Let's find which biaxial strain in the (0001) plane brings the mean nearest-neighbour distance of GaIn3Se2S2 (P3m1) to 2.5505 Å, within 0.0020 Å. The calculations use PBE+D3(BJ) in GPAW. Runs exist for -3.6, -2.4, -1.2 and 0 %. Those are the only settings we can pick from.

Starting at -3.6 %, the result is 2.5186 Å.

The value so far is too low. We know that stretching a crystal usually moves its atoms apart, so the next setting should lie on the side that corrects this. That points to -1.2 %, which gives 2.5392 Å.

Using a straight line through the two latest runs, we'd expect the target at about +0.1 %. We run the nearest setting, 0 %, and get 2.5501 Å.

Since this is within the tolerance of the target value, there is no need for another run.